## Screening crystals of space group P2_1/c by minimum direct gap

The search covers 10 crystals of space group P2_1/c and looks for a minimum direct gap of 2.363 eV ± 0.200 eV. Each candidate gets its own mTASK calculation in VASP. These calculations use structures relaxed earlier with HSE06+D3.

Already known for each candidate is the mean atomic mass, listed here:

```
candidate  mean atomic mass (u)
MgH6C2                        6
SiTe2                        94
H4SeCN2                      15
H4CN2O                        8
ZnH6C2                       11
H2C4SN                       12
TeH4CN2                      21
HgH6C2                       26
H4CSN2                       10
H3C4S3N                      15
```

In crystals of space group P2_1/c, a higher mean atomic mass usually comes with a smaller minimum direct gap, according to earlier results. The search relies on this.

We start with MgH6C2. Its minimum direct gap comes out as 7.136 eV. Since the value is too high, we choose SiTe2, whose mean atomic mass is higher at 94 u. Its result is 2.441 eV. That is within the tolerance, so this crystal is the one sought. The search stops here.